Calculations with LDA in SIESTA 5.4.2 were used to establish the thickness of a film with (110) faces at which AlCo (CsCl type) attained a density of states near the Fermi level of 0.623 states/eV per atom, with a tolerance of 0.020 states/eV per atom. These calculations were performed on structures previously relaxed with PBE. The grid of settings comprised 6, 8.1, 10.1 and 12.1 Å only.

The initial setting was 6 Å, giving 0.926 states/eV per atom. The starting run was made at the end of the available range, and its value was too high. Only settings on one side were left, and 8.1 Å was tried next. It gave 0.758 states/eV per atom. The value had moved towards the target without reaching it, so the search continued in the same direction at 10.1 Å, giving 0.622 states/eV per atom. This agreed with the target of 0.623 states/eV per atom within the tolerance, and no more runs were needed after three runs.

In the order of execution, the runs described in this section were as follows.

| thickness (Å) | DOS within 0.2 eV of the Fermi level (states/eV per atom) |
|---|---|
| 6 | 0.926 |
| 8.1 | 0.758 |
| 10.1 | 0.622 |